Among 11 crystals that contain molybdenum, we look for a transverse speed of sound of 4.19 km/s. A deviation of up to 0.08 km/s is accepted. Candidates are calculated one by one with PET-MAD-S 1.6, using UPET 0.3.1.

From earlier calculations, the mean nearest-neighbour distance of each candidate is known:

| candidate | structure | mean nearest-neighbour distance (Å) |
|---|---|---|
| NbMoS4 | Pmn2_1 | 2.38 |
| ZrWMo2N4 | P2/m | 2.19 |
| WMoSiGe3 | Cm | 2.64 |
| MoTeO6 | P4mm | 1.85 |
| TaW2Mo3 | P4/mmm | 2.75 |
| Al4CuMo | I4/mmm | 2.58 |
| MoSiAs | P4/nmm | 2.55 |
| NbWMo2 | Cmm2 | 2.73 |
| TaWMo2P4 | Pmm2 | 2.47 |
| TiNb2MoN4 | P-6m2 | 2.16 |
| HfNbMo2N4 | P2/m | 2.21 |

We use a trend from earlier results. In crystals that contain molybdenum, the transverse speed of sound is mostly lower when the mean nearest-neighbour distance is larger.

The first candidate is Al4CuMo. Its transverse speed of sound comes out at 3.55 km/s.

Too low. We move to a smaller mean nearest-neighbour distance and pick NbMoS4, whose mean nearest-neighbour distance is 2.38 Å. This gives 3.80 km/s.

From a straight line through the two most recent points, a mean nearest-neighbour distance of about 2.07 Å is expected to meet the target. Among those left, TiNb2MoN4 (2.16 Å) is nearest, and its result is 5.09 km/s.

A straight line through the last two results puts the target at a mean nearest-neighbour distance of about 2.31 Å. Of the remaining candidates, HfNbMo2N4 comes nearest (2.21 Å). It gives 4.23 km/s.

The result is within the tolerance of the target. We have found the crystal.